# Search for a target volume per atom among crystals of space group I4/mmm that contain germanium

Question: which of the 11 crystals of space group I4/mmm that contain germanium has a volume per atom of 16.826 Å³, within 0.200 Å³? I calculate the volume per atom with SevenNet-0 in SevenNet 0.13.0, one candidate at a time.

The candidates with their known mean atomic mass:

```
candidate	mean atomic mass (u)
ScZn2Ge2	64.2
Ge2SnTe3	107.8
EuNi2Ge2	82.9
BaCo2Ge2	80.1
CaCo2Ge2	60.6
EuRu2Ge2	99.9
SrCo2Ge2	70.1
Zn2Ge2Pb	96.6
AlNi12Si2Ge	53.8
SrNi2Ge2	70.1
CoNi2Ge6	68.0
```

For crystals of space group I4/mmm that contain germanium, earlier results suggest that the volume per atom is mostly larger where the mean atomic mass is higher. I pick candidates on that basis.

1. Run 1 is BaCo2Ge2, giving 19.571 Å³.
2. Above target, so I go to SrCo2Ge2, with a lower mean atomic mass of 70.1 u, and get 18.007 Å³.
3. A straight line through the last two results puts the target at a mean atomic mass of about 62.5 u. Of the candidates left, ScZn2Ge2 is nearest (64.2 u), and it gives 17.574 Å³.
4. Linear estimate: a mean atomic mass of about 54.0 u. Among the remaining crystals AlNi12Si2Ge comes closest at 53.8 u. It gives 10.988 Å³.
5. The linear estimate from the last two results is a mean atomic mass of roughly 63.0 u. The closest remaining candidate is CaCo2Ge2, at 60.6 u. Result: 16.451 Å³.

No match found. I made five runs in total. The data so far and the search rule suggest the crystal should have a mean atomic mass from 60.6 u to 64.2 u, but every candidate left untried falls outside that range. The closest was CaCo2Ge2 (16.451 Å³).